# Screening of crystals of space group P4/n for a target minimum direct gap

The task was to find which of 8 crystals of space group P4/n has a minimum direct gap of 0.59 eV, within 0.10 eV. The minimum direct gap was calculated for one candidate at a time with PBEsol in the unnamed plane-wave code.

Earlier calculations had given the following values of volume per atom for the candidates.

| candidate | volume per atom (Å³) |
|---|---|
| Ca5Br8Cl2 | 26.514 |
| WMoO6 | 13.481 |
| Y2ReO5 | 12.434 |
| Sr5Br8Cl2 | 29.782 |
| La2ReO5 | 14.332 |
| Pb5Br8Cl2 | 29.359 |
| Ba5Br8Cl2 | 33.775 |
| Sc2ReO5 | 10.867 |

For crystals of space group P4/n, earlier results indicated that the minimum direct gap was mostly larger where the volume per atom was larger. The search made use of this.

1. La2ReO5 was calculated first. Its minimum direct gap came out at 0.80 eV.
2. To bring the value down, a smaller volume per atom was needed. WMoO6, at 13.481 Å³, was calculated and returned 0.82 eV.
3. The rule of thumb failed for WMoO6, whose result moved further from the target. The volume per atom was clearly not the only influence, and the search proceeded. With the result too high, the search moved to a smaller volume per atom: Y2ReO5 (12.434 Å³), which gave 0.81 eV.
4. Since the value exceeded the target, Sc2ReO5 was chosen for its smaller volume per atom of 10.867 Å³. The result was 0.63 eV.

This crystal matched the requirement, and the search ended after four runs.